### Screening of crystals of the CdI2 type for a target transverse speed of sound

A transverse speed of sound of 2.3 km/s, within 0.1 km/s, is the target for a search among 10 crystals of the CdI2 type. The calculations use PBEsol in Quantum ESPRESSO, one candidate after another.

The following table lists the mean nearest-neighbour distance for every candidate, taken from earlier calculations.

| candidate | mean nearest-neighbour distance (Å) |
|---|---|
| CaSi2 | 2.59 |
| Ta2C | 2.18 |
| TiW2 | 2.71 |
| CuRu2 | 2.59 |
| TaMo2 | 2.73 |
| TiNb2 | 2.78 |
| IrRu2 | 2.64 |
| Al2Cd | 2.86 |
| BaSi2 | 2.70 |
| Al2Co | 2.43 |

Earlier results for crystals of the CdI2 type show that those with a larger mean nearest-neighbour distance mostly have a lower transverse speed of sound. This guides the choice among the candidates. The calculation for BaSi2 comes first and yields 3.0 km/s. To lower the result, a crystal with a larger mean nearest-neighbour distance is taken: Al2Cd (2.86 Å). Its result is 1.7 km/s. The last two results, joined by a straight line, call for a mean nearest-neighbour distance near 2.79 Å. Among those left, TiNb2 (2.78 Å) is closest. It gives 2.3 km/s. This is the crystal that was looked for, and the search stops here.